Target: an ionisation energy of 9.40 eV, within 0.20 eV. Candidates: 11 films with (110) faces. Method: HSE06@PBE in GPAW, one calculation at a time. The geometries come from an earlier relaxation with PBE. We start from known values. Earlier calculations give the following band gap for the candidates:

| candidate | crystal structure | film | band gap (eV) |
|---|---|---|---|
| SnSiO4(110) | I4_1/amd | 7.0 Å | 3.3 |
| GaP(110) | zinc blende | 5.8 Å | 1.1 |
| ZnBeO2(110) | I-42d | 9.1 Å | 4.4 |
| TaAlO4(110) | I4_1md | 4.6 Å | 5.7 |
| Ga5Sb3P2(110) | – | 11 Å, P at the surface | 0.6 |
| NaLaO2(110) | – | 8 Å, La at the surface | 3.0 |
| RbAu(110) | CsCl type | 8.9 Å | 1.2 |
| Si4SO7(110) | – | 12 Å, S at the surface | 4.3 |
| SnS2(110) | Fd-3m | 7.9 Å | 1.8 |
| AgIO4(110) | I-42m | 3.7 Å | 2.9 |
| MgHfN2(110) | I-42d | 6.9 Å | 2.2 |

Among films with (110) faces, earlier results link the two properties. When the band gap is larger, the ionisation energy is mostly higher. The choice follows this.

First candidate: GaP(110), giving 5.85 eV.

The result is below the target. So the next pick is Si4SO7(110), with a larger band gap of 4.3 eV. It gives 7.96 eV.

Too low. Next comes a crystal with a larger band gap, TaAlO4(110) (5.7 eV). Result: 9.29 eV.

The result is within the tolerance. The search ends with this crystal.